Which of 15 crystals of space group I-4 that contain oxygen has a band gap of 4.0 eV, within 0.1 eV? We calculate the band gap with HSE06@PBE in GPAW 26.7.0, one candidate at a time. The geometry of each crystal comes from an earlier relaxation with PBEsol, a separate method. We already have the mean atomic mass for all the candidates, as listed here.

```
candidate   mean atomic mass (u)
Ba2WTeO8                      60
CaZrHfPbO6                    61
WMoPb2O8                      69
BaSrNbBiO6                    62
AlAsO4                        28
YNbSi2O8                      30
ZrGeSn2O8                     44
SiGeSn2O8                     39
NaLaAu4O8                     77
ZnSO4                         27
Zn4SiSnO8                     38
GaNO4                         25
YNbGe2O8                      38
RbLaAu4O8                     81
LiAlGeO4                      24
```

A useful pattern from earlier results: among crystals of space group I-4 that contain oxygen, a higher mean atomic mass mostly comes with a smaller band gap. We will use this as a guide. First up is AlAsO4, for which we obtain 6.4 eV. The result is above the target. Following the rule of thumb, we move to a higher mean atomic mass and choose WMoPb2O8 (69 u), which gives 4.0 eV. This lies within the tolerance, so the search ends with this crystal.